The mean nearest-neighbour distance of Ga2SbAsP2 (Imm2) was to be brought to 2.418 Å, within 0.003 Å, by choosing the biaxial strain in the (100) plane. Each run used PBE in VASP. Runs were possible only at -3, -2, -1 and 0 %.

At 0 %, the first run gave 2.471 Å.

The last value came out too high. As stretching a crystal usually moves its atoms apart, the appropriate side was clear, and −2 % produced 2.437 Å.

From a straight line through the last two points, the target lay at about −3.1 %. A run at the nearest available setting, −3 %, returned 2.419 Å.

That met the target of 2.418 Å within the tolerance, which closed the search.